# Choice of the thickness of a hydrogen-capped film with (10-10) faces for a wanted ionisation energy in SiGe3 (P6_3mc)

The thickness of a hydrogen-capped film with (10-10) faces is sought at which the ionisation energy of SiGe3 (P6_3mc) reaches 4.36 eV, within 0.03 eV. This is answered by calculations with WC in SIESTA 5.4.2. Relaxation of the structures was done beforehand, with LDA. No settings other than 3.4, 6.8, 10.2 and 13.6 Å can be used for the runs.

At 13.6 Å, a first value of 4.28 eV is obtained. Too low a value was returned by the first run. That run had been made at an extreme setting. For this reason the remaining candidates all lie on one side, and 6.8 Å is taken next. The result is 4.51 eV. Between 6.8 Å and 13.6 Å, the target is crossed. Next, 10.2 Å is chosen. The result is 4.36 eV. The tolerance is met, so no further runs are needed.